This search looks among 17 crystals of space group Cm that contain selenium for one whose minimum direct gap is 0.232 eV within 0.040 eV, calculating candidates one by one with rev-vdW-DF2 in VASP 6.6.1.

The candidates and their volumes per atom, known from earlier calculations, are listed below.

```json
[
  {"candidate": "Ge7SnSe8", "volume per atom (Å³)": 24.007},
  {"candidate": "W4Se5O3", "volume per atom (Å³)": 17.516},
  {"candidate": "HgPbSe2", "volume per atom (Å³)": 28.907},
  {"candidate": "W4TeSe4S3", "volume per atom (Å³)": 20.316},
  {"candidate": "Ge4TeSeS2", "volume per atom (Å³)": 23.537},
  {"candidate": "W4Se5S3", "volume per atom (Å³)": 19.660},
  {"candidate": "W4TeSe6S", "volume per atom (Å³)": 20.899},
  {"candidate": "GeSb2Te3Se", "volume per atom (Å³)": 29.875},
  {"candidate": "Mo4Te7Se", "volume per atom (Å³)": 24.771},
  {"candidate": "Ga3InSe4", "volume per atom (Å³)": 26.173},
  {"candidate": "GeSn2Se3S3", "volume per atom (Å³)": 23.514},
  {"candidate": "Ga2InSe3", "volume per atom (Å³)": 26.524},
  {"candidate": "Al8Te2Se3S3", "volume per atom (Å³)": 25.456},
  {"candidate": "WSeS", "volume per atom (Å³)": 19.336},
  {"candidate": "Zr4Se5S3", "volume per atom (Å³)": 24.142},
  {"candidate": "Hf4Se3S5", "volume per atom (Å³)": 23.147},
  {"candidate": "MoTeSe", "volume per atom (Å³)": 22.939}
]
```

Earlier results for crystals of space group Cm that contain selenium show that those with a larger volume per atom mostly have a smaller minimum direct gap, and this guided the choice of candidates.

1. The first calculation, for Ga3InSe4, yields 0.432 eV.
2. Since the result lies above the target, we turn to a crystal with a larger volume per atom, namely HgPbSe2 (28.907 Å³), which yields 0.759 eV.
3. The result for HgPbSe2 moved away from the target, against the rule of thumb, so the volume per atom is not all that counts. The search continues. To bring the result down, we choose a crystal with a larger volume per atom, GeSb2Te3Se at 29.875 Å³, which gives 0.206 eV.

Its value matches the target of 0.232 eV within the tolerance, so this crystal is the one the search was looking for.